Finding a crystal with a chosen minimum direct gap among crystals of space group Cm that contain sulfur

Which of 13 crystals of space group Cm that contain sulfur has a minimum direct gap of 0.25 eV, within 0.05 eV? We calculate the minimum direct gap with LDA in VASP 6.6.1, one candidate after another. For the structures, we rely on a prior relaxation with r2SCAN+D3(BJ).

The mean atomic mass of each candidate is already known and appears in the following table.

```
candidate      mean atomic mass (u)
Li3AlGa2Se3S3                 43.36
WMoSeS3                       75.82
AlGa2In3Se3S3                 70.33
In2SeS                        85.17
W2Mo2Se3S5                    79.73
GeSn2Se5S                     81.89
Sb4Te3Se2S                   105.98
Mo2TeS3                       69.28
Ga4In2Se3S3                   70.14
In8Se5S3                      88.10
In3TeSeS                      97.18
Mo4SeS7                       57.27
Sb6Te4Se4S                   105.93
```

The choice follows a trend from earlier results for crystals of space group Cm that contain sulfur: where the mean atomic mass is higher, the minimum direct gap is mostly smaller.

We calculate AlGa2In3Se3S3 first and obtain 0.67 eV. Since the result is too high, the next candidate has a higher mean atomic mass. We choose In2SeS (85.17 u) and obtain 1.30 eV. For In2SeS, the result departs from the target despite the rule of thumb. The mean atomic mass alone does not determine the outcome. To bring the result down, we take a crystal with a higher mean atomic mass, namely Sb4Te3Se2S at 105.98 u. Its result is 0.19 eV. From a linear estimate through the last two results, the target lies at a mean atomic mass of about 104.86 u. The closest remaining crystal, Sb6Te4Se4S (105.93 u), gives 0.26 eV. The value lies within the tolerance, so this is the crystal in question and no further candidates need checking.